Using PBE0@PBE in GPAW, we calculate the minimum direct gap of LiNbO2 (P6_3/mmc) at several settings of the biaxial strain in the (0001) plane, looking for the one that gives 2.993 eV within 0.010 eV. The structures used here were relaxed beforehand with PBEsol, another method. Runs are available at 0, +1, +2 and +3 % and at no other settings.

The first run, at +1 %, gives 3.023 eV. The value is above the target, but a single run does not show the direction. A second run at +2 % gives 2.958 eV. This search does not succeed. The neighbouring settings +1 % and +2 % give results on either side of the target of 2.993 eV, but both are outside the tolerance. The closer result belongs to +1 %, at 3.023 eV. Joining the two results with a straight line, we would expect the target at about +1.5 %.